The question here is which share of Ga replaced by Cd brings the lattice parameter c of GaP (wurtzite) to 6.3127 Å within 0.0100 Å. It is answered with PBEsol calculations in VASP. At settings other than 0, 5.56, 12.5 and 25 %, no runs could be done.

A first run at 12.5 % results in 6.4047 Å.
The value is too high. Since a single run does not show the direction, a second run follows at 5.56 %, giving 6.3566 Å.
The last step was in the right direction but too short. Continuing to 0 % gives 6.3154 Å.
This meets the target within the tolerance, which ended the search.

All of these runs are collected in the following table in the order they were carried out.

| share replaced (%) | c (Å) |
|---|---|
| 12.5 | 6.4047 |
| 5.56 | 6.3566 |
| 0 | 6.3154 |